## Finding the pressure that gives TiAlCu2 (Heusler) a target Debye temperature

For TiAlCu2 (Heusler), find the pressure that gives a Debye temperature of 505 K, to within 3 K. You compute each setting with PBEsol in VASP. Only the settings 0, 4, 8 and 16 GPa are available for runs.

A first calculation at 0 GPa gives 448 K. The first value is too low, and the setting behind it already lies at the edge of the range. The remaining candidates all lie on one side, and 8 GPa comes next. It yields 478 K. Drawing a straight line through the last two results puts the target near 15.2 GPa. The run at 16 GPa, the nearest setting, gives 504 K. With this result the search is complete.